## Search over pressure for a chosen elastic constant C44 of ZnO (wurtzite)

The task is to find the pressure at which ZnO (wurtzite) has an elastic constant C44 of 26.0 GPa, to within 0.5 GPa. I use PBEsol in Quantum ESPRESSO for the runs. The available settings are 0, 4, 8 and 12 GPa. I cannot run the calculation at any other value.

The run at 0 GPa comes first and gives 35.3 GPa. Because the first run, at the end of the range, gave a value that was too high, I could only move in one direction. I chose 4 GPa and obtained 32.3 GPa.

The straight line through the last two results crosses the target at about 12.4 GPa. At the nearest setting, 12 GPa, I get 25.9 GPa. With that, the target is met and no further runs are needed.